Adjusting the biaxial strain in the (100) plane to set the band gap of Ba2TiSnO6 (Pmm2)

We seek the biaxial strain in the (100) plane at which Ba2TiSnO6 (Pmm2) has a band gap of 1.434 eV, to within 0.030 eV, and determine it with PBE calculations in Quantum ESPRESSO. Only a discrete set of settings can be examined here, namely -2.4, -1.2, 0, +1.2 and +2.4 %.

We begin at +1.2 % and obtain 1.529 eV. Too high, then. To learn which way the value moves, a second run is made at +2.4 %, yielding 1.368 eV. Neither +1.2 % nor +2.4 % gives a result within the tolerance, although the target of 1.434 eV lies between them and they are neighbours among the available settings. Of the two, +2.4 % is closer, at 1.368 eV. Drawing a straight line between the two results, one reaches the target at about +1.9 %.